The goal is a band gap of 1.55 eV, within 0.20 eV, among 9 crystals of four elements. Each candidate is calculated in turn, using HSE03 in the unnamed code. Before these calculations, the crystal structures were relaxed with PBEsol.

The table below lists the mean atomic mass of each candidate, which is already known.

<table>
<tr><th>candidate</th><th>structure</th><th>mean atomic mass (u)</th></tr>
<tr><td>AlGa3In2As6</td><td>C2</td><td>76</td></tr>
<tr><td>Ba2ScNbO6</td><td>P4/mmm</td><td>51</td></tr>
<tr><td>SnPbSeS</td><td>P2/m</td><td>109</td></tr>
<tr><td>LaCrAsS</td><td>P4/nmm</td><td>74</td></tr>
<tr><td>AlIn5AsP5</td><td>P3m1</td><td>69</td></tr>
<tr><td>Nb2VWO8</td><td>Cmm2</td><td>46</td></tr>
<tr><td>ZrSiGe2O8</td><td>Cmm2</td><td>33</td></tr>
<tr><td>SrLaAlO4</td><td>I4mm</td><td>45</td></tr>
<tr><td>ScGa2Cu3O6</td><td>C2/m</td><td>39</td></tr>
</table>

Among crystals of four elements, a higher mean atomic mass has mostly gone with a smaller band gap in earlier results, and the search uses this as a guide.

First up is ScGa2Cu3O6: 2.64 eV. Too high. Moving to a higher mean atomic mass, we try Ba2ScNbO6 (51 u) and get 1.52 eV. This crystal is the one sought, so the search ends after two runs.